The question for ScTa2AlO8 (P2) is which strain along [001] under uniaxial stress puts its band gap at 3.429 eV, allowing 0.010 eV either way. We find out with PBEsol calculations in CP2K. Calculations were possible only at 0, +1, +2 and +3 %.

Starting with +1 %, we get 3.533 eV. This is too high, but a single point does not show the direction, so we make a second run at +3 %. The result is 3.404 eV. The runs at +1 % and +3 % lie on either side of the target, so we go to +2 % between them, which gives 3.469 eV. The results for +2 % and +3 %, two neighbouring settings, bracket the target of 3.429 eV, but each lies outside the tolerance. The nearest is the one for +3 %, which gives 3.404 eV. A straight line between the two results crosses the target at about +2.6 %.